## Setting the volume per atom of Ba2ZrSnO6 (Fm-3m) by varying the pressure

For Ba2ZrSnO6 (Fm-3m), the pressure giving a volume per atom of 14.36 Å³ (within 0.04 Å³) is determined by a series of PET-OMat-S runs in UPET. Calculations are available for 0, 2, 4, 6 and 8 GPa only.

The search is started at 4 GPa, which gives 14.53 Å³. So far the value is too high. 8 GPa is tried next, since pressure lowers the volume per atom. It gives 14.19 Å³. A linear estimate from the last two runs places the target at about 6.0 GPa, so the nearest available setting, 6 GPa, is used. It gives 14.35 Å³. The target of 14.36 Å³ is met within the tolerance, and the search is stopped.